The target is a band gap of 1.40 eV, within 0.10 eV. There are 11 crystals that contain oxygen to choose from. Candidates are calculated one by one, using PBE in the unnamed code. Each candidate's formation energy comes from an earlier calculation. The table gathers these values.

```
candidate,structure,formation energy (eV/atom)
NaZr2BiO6,Amm2,-2.56
SnSeO5,Pnma,-0.81
MgZn3Sn2O8,R-3m,-1.60
Ca2TaBiO6,I4/m,-2.43
LuAlGa2O6,R3,-2.46
TaNbSbAsO10,Amm2,-1.86
Mn2NiO3,P-3m1,-1.08
Ba2NbRuO6,Fm-3m,-2.41
Al3InO6,R3,-2.56
SnPb3O,Pm-3m,-0.29
GaInFeO4,R3m,-1.44
```

The choice is guided by earlier results. In crystals that contain oxygen, the formation energy and the band gap mostly move in opposite directions. A higher formation energy points to a smaller band gap. First comes NaZr2BiO6. Its result is 3.27 eV. Too high. The next candidate needs a higher formation energy. That is MgZn3Sn2O8, at -1.60 eV/atom. Its result is 0.69 eV. A linear estimate from the last two results gives a formation energy of about -1.86 eV/atom. TaNbSbAsO10 is nearest among those left. Its formation energy is -1.86 eV/atom, and it gives 2.45 eV. Consider where the search now stands. Judging by the results and the search rule, the wanted formation energy lies between -1.86 eV/atom and -1.60 eV/atom. Every candidate still untried falls outside this interval. The best result so far is that of MgZn3Sn2O8. It reached 0.69 eV. The search therefore closes without a match.